Searching crystals that contain praseodymium for a crystal with the wanted bulk modulus

I search 8 crystals that contain praseodymium for a bulk modulus of 48.6 GPa, within 5.0 GPa. Each candidate gets its own MACE-MPA-0 calculation in MACE 0.3.16.

Earlier calculations give the formation energy for each candidate, listed below.

| candidate | structure | formation energy (eV/atom) |
|---|---|---|
| PrMn2Ge2C | P4/mmm | -0.3886 |
| PrB6 | Pm-3m | -0.5003 |
| PrTiSO2 | P4/mmm | -2.5534 |
| Pr2TiAlO6 | R-3 | -3.3271 |
| PrPd2Sb2 | I4/mmm | -0.7968 |
| PrMg2Cd | Heusler | -0.1820 |
| PrMg3 | Fm-3m | -0.1199 |
| La3PrCl4O4 | I4mm | -3.2970 |

I let earlier results for crystals that contain praseodymium guide the choice. In those, the bulk modulus is mostly lower where the formation energy is higher.

1. PrMg3 goes first, at 38.5 GPa.
2. That is too low, so I take a crystal with a lower formation energy next: PrMn2Ge2C, whose formation energy is -0.3886 eV/atom. It gives 119.1 GPa.
3. Going by a straight line through the last two results, the target lies near a formation energy of -0.1536 eV/atom. The closest remaining candidate is PrMg2Cd, at -0.1820 eV/atom, which gives 41.9 GPa.

After three runs, the search ends without a match. The results so far and the rule behind the search point to a crystal with a formation energy between -0.3886 eV/atom and -0.1820 eV/atom, but none of the untried candidates lies in that range. The closest value comes from PrMg2Cd, at 41.9 GPa.